This search covers 9 crystals of space group P-4m2 and looks for a formation energy of -0.7847 eV/atom within 0.1000 eV/atom, using RPBE as implemented in VASP for one candidate after another.

The table below lists the volume per atom of each candidate, taken from earlier calculations.

```
candidate   volume per atom (Å³)
GaInSb2                    34.39
LaTaO4                     13.15
Al2GaBiSb4                 34.43
Al2GaInSb4                 32.57
Fe2Co3Ni3                  11.40
ScTaO4                     11.15
AlBN2                       8.33
Fe2Co3Pt3                  13.45
Fe2Co3Pd3                  13.34
```

Earlier results for crystals of space group P-4m2 show that those with a larger volume per atom mostly have a higher formation energy. We use this to guide the choice among the candidates.

We begin with Fe2Co3Ni3 and obtain -0.0551 eV/atom. Above target, so we go to AlBN2, whose volume per atom is smaller at 8.33 Å³. Result: -0.8082 eV/atom. The result lies within the tolerance, so this crystal is the one we wanted.